Among 8 films with (100) faces that contain germanium, one with a work function of 4.296 eV within 0.020 eV is sought. PBEsol calculations in VASP 6.6.1 treat one candidate at a time. Earlier calculations give the mean nearest-neighbour distance of each candidate, listed below.

```
candidate         crystal structure                    film  mean nearest-neighbour distance (Å)
NiPdGe(100)                  Pmn2_1                   3.9 Å                               2.4113
Re2SiGe(100)                   P2_1                  14.5 Å                               2.4538
Pt6Si3GeSn2(100)                  –  7 Å, Sn at the surface                               2.4661
Ti2CoAuGe2(100)              Pmn2_1                   5.7 Å                               2.4440
PdPtSiGe(100)                Pmn2_1                   5.4 Å                               2.4047
YTiGe(100)                   P4/nmm                  10.0 Å                               2.7469
HfNiGe2(100)                 Pmn2_1                   7.8 Å                               2.4666
Ti2Si3Ge(100)                    C2                   4.2 Å                               2.4611
```

Earlier results for films with (100) faces that contain germanium show that those with a larger mean nearest-neighbour distance mostly have a smaller work function. This trend guides the choice of candidates, and it applies only to films with (100) faces that contain germanium. First candidate: NiPdGe(100), giving 4.815 eV. This is too high, so a crystal with a larger mean nearest-neighbour distance is next: HfNiGe2(100), with 2.4666 Å. It gives 4.247 eV. Drawing a straight line through the last two results gives a mean nearest-neighbour distance near 2.4618 Å. Ti2Si3Ge(100), with 2.4611 Å, is the closest left and gives 4.300 eV. This matches the target of 4.296 eV within the tolerance, so the crystal is the one looked for.